Among 14 films with (110) faces, which one has an electron affinity of 3.3 eV, within 0.1 eV? Calculations with rSCAN in VASP check one candidate at a time. All structures had been relaxed with PBE first. That is a different method from the one used here. The table below gives the band gap for each candidate. The values come from earlier calculations.

```
candidate,crystal structure,film,band gap (eV)
Al5As3P2(110),–,"10 Å, P at the surface",1.1
Ba2Te3(110),I4_1md,4.7 Å,1.5
AgGaS2(110),I-42d,4.1 Å,2.8
BeSiN2(110),I-42d,10.1 Å,2.9
AlSb(110),zinc blende,6.6 Å,0.2
Al5Sb2As3(110),–,"10 Å, Sb at the surface",0.5
LiBO2(110),I-42d,8.9 Å,6.3
TaAlO4(110),I4_1md,9.2 Å,3.5
CsI(110),CsCl type,16.5 Å,3.9
MgTe(110),zinc blende,6.9 Å,2.6
CdS(110),zinc blende,10.5 Å,1.9
Na2BrF(110),P4/mmm,5.6 Å,5.5
PbS(110),rock salt,8.5 Å,1.7
InN(110),zinc blende,14.3 Å,0.4
```

The rule for films with (110) faces is simple. A larger band gap mostly comes with a smaller electron affinity. So band gap guides the search. The first candidate is AlSb(110). Its electron affinity comes out as 5.0 eV. The result is above the target. We pick a crystal with a larger band gap. This is MgTe(110), at 2.6 eV. It gives 3.3 eV. This crystal fits. The search stops here.